**Finding a target band gap among crystals of space group P-4m2**

We are looking among 10 crystals of space group P-4m2 for one with a band gap of 2.31 eV, give or take 0.09 eV. Candidates are calculated one by one with LDA in Quantum ESPRESSO 7.5. The geometries were taken as relaxed with PBEsol, a different method from the one used for these results. Here is the known mean atomic mass for every candidate.

```
candidate,mean atomic mass (u)
ZrNbO4,41.35
AlBN2,16.45
In2SbAs,106.58
Nb2Co3Ru3,83.23
TiSi3C4,22.52
SiGe2Sn,73.01
HfGeO4,52.52
Ga2AsN,57.09
GaBP2,35.62
GaAlAs2,61.64
```

Earlier work on crystals of space group P-4m2 gives a useful rule of thumb: higher mean atomic mass, mostly smaller band gap. That is what steers the next pick.

1. Our first run is on ZrNbO4, which gives 0.00 eV.
2. Too low. Next is AlBN2, whose mean atomic mass is lower at 16.45 u, and it gives 2.97 eV.
3. The straight line through the two most recent results hits the target at about 21.98 u in mean atomic mass. Nearest remaining is TiSi3C4, at 22.52 u, giving 1.03 eV.

Summary of where the search ended: after three runs, the results and the guiding rule point to a mean atomic mass between 16.45 u and 22.52 u. None of the candidates we have not yet tried sits in that window. For reference, the nearest value we found was 2.97 eV, for AlBN2.